We want to find the biaxial strain in the (001) plane at which SnO2 (rutile) attains a volume per atom of 12.52 Å³, to within 0.05 Å³. This is done with a series of calculations using AM05 in ABINIT. A run is possible at each of -1.5, 0, +1.5 and +3 %, and these are the only settings we can use.

The search opens with a run at 0 %, and the result is 12.16 Å³.

The result up to this point is too low. It is known that stretching a crystal usually gives it more volume, so the setting has to be shifted accordingly, and with +3 % the calculation gives 12.67 Å³.

From the last two points, a straight line hits the target at about +2.1 %. Running at +1.5 %, as close as the settings allow, yields 12.41 Å³.

In the end, no setting qualifies. The target of 12.52 Å³ falls between the results for the adjacent settings +1.5 % and +3 %, and both lie outside the tolerance. The closest result belongs to +1.5 %, namely 12.41 Å³, and linear interpolation between the two indicates that the target would be met at about +2.1 %.